A search of crystals that contain mercury for a specified longitudinal speed of sound

Using PET-OMat-S in UPET, the longitudinal speed of sound is calculated for one candidate after another, in order to find which of 14 crystals that contain mercury reaches 4.33 km/s within 0.06 km/s. For each candidate, the mean nearest-neighbour distance has already been calculated. The values are as follows.

```
candidate      structure  mean nearest-neighbour distance (Å)
Cd5HgTe5S             Cm                                2.773
Ag2HgSiTe4         I-42m                                2.671
BeHgS2               R3m                                2.214
MgTiHg6            P-6m2                                3.021
Zn3CdHg2S6            P1                                2.414
Mg2BeCd2HgSe6         Pm                                2.501
VAl4HgSe8          F-43m                                2.561
Zn5HgS6               Pm                                2.371
Cd3Hg3TeS5          P3m1                                2.602
Mg2ZnHg2Te5           Cm                                2.775
Y4InAgHg2           R-3m                                3.182
Hg6TeSeS4           P3m1                                2.622
Mg3HgSeS3           P3m1                                2.500
Zn5HgTe4Se2         P3m1                                2.602
```

Among crystals that contain mercury, the longitudinal speed of sound has in earlier results mostly fallen as the mean nearest-neighbour distance rises, and the search is guided accordingly. The first crystal calculated is Y4InAgHg2, with a result of 3.31 km/s. Since the value is too low, a candidate with a smaller mean nearest-neighbour distance is chosen, namely Mg2ZnHg2Te5 (2.775 Å). The calculation gives 3.10 km/s. Against the rule of thumb, the result for Mg2ZnHg2Te5 lies further from the target. Evidently the mean nearest-neighbour distance does not account for everything, and the search goes on. As the value falls short of the target, the next candidate should have a smaller mean nearest-neighbour distance. This is Zn5HgS6, at 2.371 Å, which gives 4.72 km/s. The last two results suggest, by a linear estimate, a mean nearest-neighbour distance of about 2.468 Å. Mg3HgSeS3 is closest among those left, at 2.500 Å. It yields 4.43 km/s. A straight line through the last two results puts the target at a mean nearest-neighbour distance of about 2.544 Å. Of the crystals left, VAl4HgSe8 comes nearest, with 2.561 Å. It gives 4.37 km/s. This lies within the tolerance, and the crystal is accordingly the one sought.